Candidates among crystals that contain cobalt for a set density

The search covers 10 crystals that contain cobalt. The goal is a density within 0.1 g/cm³ of 6.8 g/cm³, computed with PET-OMat-S in UPET for one candidate after another.

The following table gives the mean atomic mass, already known, for each candidate.

```
candidate,structure,mean atomic mass (u)
Ti3Co7Mo3,R3m,65
Ga3CoN,R3m,56
FeCo2NiB2,Cm,42
Co2NiPd,P2_1/m,71
CoNiPdPt,Pmmm,105
Mn2CoIrGe2,P-6m2,84
Co5Pd3,P-6m2,77
Al2CoNi,Heusler,43
MnCo3,P4/mmm,58
Co4Mo4SiGe3,P-43m,72
```

Among crystals that contain cobalt, a higher mean atomic mass has mostly gone with a higher density in earlier results, and the search uses this.

The search starts with Al2CoNi, which yields 6.0 g/cm³. This is too low, so the next candidate has a higher mean atomic mass: Ga3CoN, at 56 u. It gives 6.8 g/cm³. This crystal is the match, and the search concludes.